The task was to find the thickness of a film with (0001) faces at which the minimum direct gap of SiO2 (P3_221) reached 4.218 eV, within 0.010 eV. This was answered with calculations using r2SCAN in VASP 6.6.1. The crystal structures had been relaxed beforehand with PBE. The available settings were 7.4, 11, 14.7 and 18.4 Å, and no runs were made at other values.

The search began with a run at 18.4 Å and a result of 4.248 eV. The opening run sat at one end of the range of settings, and its result was too high. That left settings on one side only, and the run at 11 Å that followed gave 4.173 eV. Because the runs at 11 Å and 18.4 Å lay on either side of the target, the calculation was repeated at 14.7 Å, between them, giving 4.221 eV. This was within the tolerance, and the search ended there.